Calculations with PET-OMAD-S in UPET 0.3.1 were used to determine the pressure at which Li2S (antifluorite) attains a density of 2.13 g/cm³, within 0.03 g/cm³. Only the settings 0, 5, 10, 15 and 20 GPa are accessible in the present set of runs.

The first run, at 0 GPa, gives 1.69 g/cm³.

At this stage the result was too low. It is known that pressure raises the density, so 5 GPa was chosen next, giving 1.87 g/cm³.

A straight line through the last two runs reaches the target at about 12.2 GPa. The nearest available setting, 10 GPa, gives 2.01 g/cm³.

At 15 GPa, the setting closest to the linear estimate of 14.3 GPa, the result is 2.14 g/cm³.

Since this result is within the tolerance, no further runs were needed. In total, the search took four runs.